Task: find the pressure at which the density of Na3Y3Se5S (Cm) reaches 4.29 g/cm³, within 0.02 g/cm³. We answer this with r2SCAN calculations in the unnamed plane-wave code. Only the settings 0, 1, 2 and 4 GPa can be used for the runs.

At 0 GPa, the first run gives 4.20 g/cm³. With 1 GPa we get 4.30 g/cm³. We chose this setting because the last value was too low and pressure raises the density.

This lies within the tolerance. The search took two runs. By interpolation between the runs, the value 4.29 g/cm³ lies at about 0.90 GPa.